I was looking for one among 11 crystals with the wurtzite structure with a band gap of 1.9 eV, to within 0.1 eV. Each candidate was calculated in turn in FLEUR using LDA. Before these runs, the structures had already been relaxed with PBEsol.

The table below gives the known mean atomic mass of each candidate.

\begin{tabular}{lr}
\hline
candidate & mean atomic mass (u) \\
\hline
HgSe & 139.78 \\
GaSb & 95.74 \\
SiC & 20.05 \\
GaN & 41.87 \\
SnC & 65.36 \\
InP & 72.90 \\
WAs & 129.38 \\
SnS & 75.38 \\
GaP & 50.35 \\
InSe & 96.90 \\
WN & 98.92 \\
\hline
\end{tabular}

I relied on a trend seen in earlier results for crystals with the wurtzite structure: a higher mean atomic mass mostly came with a smaller band gap. The first candidate was WN, and its band gap came out as 0.0 eV. Too low, so I moved to a lower mean atomic mass and tried GaN, whose mean atomic mass is 41.87 u. The result was 1.9 eV. That was within the tolerance of the target, so this crystal was the one I was looking for.